# Finding the biaxial strain in the (0001) plane that gives CdHgTeS (P3m1) a chosen mean nearest-neighbour distance

Here the biaxial strain in the (0001) plane serves as the setting to be tuned. The goal is a mean nearest-neighbour distance of 2.5898 Å for CdHgTeS (P3m1), within 0.0005 Å, as calculated with Stillinger-Weber in LAMMPS 22 Jul 2025. Each calculation must use one of the settings -1.5, -1, -0.5 and 0 %. Settings outside this list are not available.

The first run, at -0.5 %, gives 2.5967 Å.

The value obtained so far was too high. It is known that stretching a crystal usually moves its atoms apart. The next run therefore used -1 %, on the side this points to. It gave 2.5932 Å.

The last two runs suggest, by a linear estimate, a setting of about -1.49 %. The closest available one is -1.5 %. It gives 2.5898 Å.

The result meets the target of 2.5898 Å within the tolerance. No further run is needed, and the search ends after three runs.